### Picking out one of the crystals that contain germanium by its maximum zone-centre phonon frequency without LO shift

Which of 9 crystals that contain germanium has a maximum zone-centre phonon frequency without LO shift of 275 cm⁻¹, within 10 cm⁻¹? We calculate the maximum zone-centre phonon frequency without LO shift with PBEsol in GPAW, one candidate at a time. We already know the bulk modulus of each candidate from previous calculations. The values are as follows.

| candidate | structure | bulk modulus (GPa) |
|---|---|---|
| Ge3Te2S | Cm | 45.60 |
| SiGe2 | Imm2 | 77.57 |
| ZrTaGe2 | R-3m | 140.74 |
| Li2AuGe | F-43m | 71.47 |
| GeSnS2 | Pm | 45.38 |
| Si5Ge | Imm2 | 89.79 |
| Ti3Ta3SiGe2 | P-62m | 186.38 |
| Ge2SeS | P4/mmm | 70.02 |
| CaSiGe | R3m | 60.42 |

The choice follows a trend seen in earlier results for crystals that contain germanium. Those with a higher bulk modulus mostly have a higher maximum zone-centre phonon frequency without LO shift.

We start with Si5Ge, whose maximum zone-centre phonon frequency without LO shift comes out at 500 cm⁻¹. Since the value lies above the target, we move to a lower bulk modulus and take GeSnS2, at 45.38 GPa. It yields 270 cm⁻¹. So this is the crystal we want. The search takes two runs in total.